The aim is to find the strain along [001] under uniaxial stress at which the density of HfTi2V3N6 (C2/m) equals 7.543 g/cm³ to within 0.009 g/cm³. Calculations were performed with r2SCAN in VASP 6.6.1. Calculations are available only at -2, -1, 0, +1 and +2 %.

The initial calculation at +2 % yields 7.383 g/cm³. Because stretching a crystal usually lowers its density and the present value is too low, setting 0 % was taken next. It gave 7.469 g/cm³. From a straight line through the previous two runs, the target is expected at about -1.7 %. The next run was therefore made at -2 % and gives 7.561 g/cm³. The runs at -2 % and 0 % lie on either side of the target. The intermediate setting -1 % gives 7.515 g/cm³. The search ends without a setting within the tolerance. The target of 7.543 g/cm³ falls between the results at -2 % and -1 %, which are neighbours. Of these, -2 % comes closest with 7.561 g/cm³. A linear estimate puts the target at about -1.6 %.